Which biaxial strain in the (001) plane gives RbMnTe2 (I-4m2) a mean nearest-neighbour distance of 2.8346 Å, within 0.0008 Å? Runs with LDA in SIESTA settle it. Runs are possible only at the following settings: -1.5, 0, +1.5 and +3 %.

The search starts at 0 %, with a result of 2.8380 Å. The current value is too high. It is known that stretching a crystal usually moves its atoms apart. This points to −1.5 %, and the run there gives 2.8345 Å. The result lies within the tolerance, so no further run is needed. An interpolation between the runs gives about −1.46 % for exactly 2.8346 Å.